# The band gap as a search criterion across crystals that contain hydrogen

We look among 12 crystals that contain hydrogen for one with a band gap of 3.080 eV, within 0.200 eV. The band gap is calculated for one candidate at a time, with r2SCAN+D3(BJ) in the unnamed code.

For each candidate, the volume per atom is known from earlier calculations. The values are as follows.

| candidate | structure | volume per atom (Å³) |
|---|---|---|
| H8C9S | P2_1/c | 9.77 |
| H4C8N | P-1 | 10.10 |
| SiH9C3Cl | P2_1/m | 10.84 |
| HC | Pbca | 9.26 |
| H2C3S2 | P2_1/c | 13.55 |
| H3Se2C4NO | P-1 | 13.06 |
| H2C6S2I2O | P-1 | 16.86 |
| Te2H3C4NO | P-1 | 14.53 |
| H5C4SNO4 | P-1 | 9.83 |
| H8C9O | P2_1/c | 8.75 |
| H3C4S2NO | P-1 | 12.21 |
| H2C5S2BrN2 | P2_1/c | 14.99 |

Earlier results for crystals that contain hydrogen show that a larger volume per atom mostly goes with a smaller band gap. This guides the choice.

First, Te2H3C4NO: the band gap is 0.000 eV. Since the value is too low, we try H4C8N. Its volume per atom of 10.10 Å³ is smaller. The result is 1.528 eV. Since this is too low, a crystal with a smaller volume per atom is taken next: H8C9O, with a volume per atom of 8.75 Å³, which gives 2.955 eV. The tolerance is met. The search is complete after three runs.